InB3P4 (P-4m2): share of P replaced by Se required for a given lattice parameter c

At which share of P replaced by Se does the lattice parameter c of InB3P4 (P-4m2) come to 10.81 Å, within 0.01 Å? This is determined by calculations with MACE-MPA-0 in MACE. Only 0, 6.25, 12.5 and 25 % are available as settings for the runs.

A first run at 0 % gives a value of 10.60 Å. Setting 6.25 % was chosen next. The first run, at the end of the available range, had given a value below the target, which leaves only settings on one side. The run with 6.25 % gives 10.61 Å. The value moved toward the target without reaching it. A run further on, at 12.5 %, yields 10.62 Å. Correct direction, insufficient step. Continuing to 25 % gives 10.81 Å. This is within tolerance of the target, and the search ends.